Among 13 crystals that contain germanium, a crystal with a minimum direct gap of 2.631 eV, to within 0.090 eV, was sought. Candidates were calculated one after another with revPBE, using GPAW. Before these calculations, the structures were relaxed with PBE. The mean atomic mass of each candidate was already known and is listed in the following table.

```
candidate,mean atomic mass (u)
Ge3TeSeS (Cm),76.1
HfGeO4 (P2_1/c),52.5
Si4GeSn (Imm2),50.6
SiGeO4 (P-42_1m),27.5
TiGeO3 (cubic perovskite),33.7
Ge2Sn2Te3S (Cm),99.7
GeC7 (P-43m),19.6
TiGe2SnO6 (Pmm2),40.8
Ge2TeS (Cm),76.2
LiAgGeO3 (Pmm2),39.2
SiGeSn2O8 (Cmm2),38.8
Zn2GeSnO6 (R3),41.8
TiGeO4 (F-43m),30.7
```

Earlier results for crystals that contain germanium showed that those with a higher mean atomic mass mostly had a smaller minimum direct gap, and this guided the choice of candidates.

The first candidate was Si4GeSn, whose minimum direct gap came out as 0.370 eV. To raise the result, a candidate with a lower mean atomic mass was selected, namely GeC7 (19.6 u). It gave 2.586 eV. With this result the search was complete, as the crystal met the target.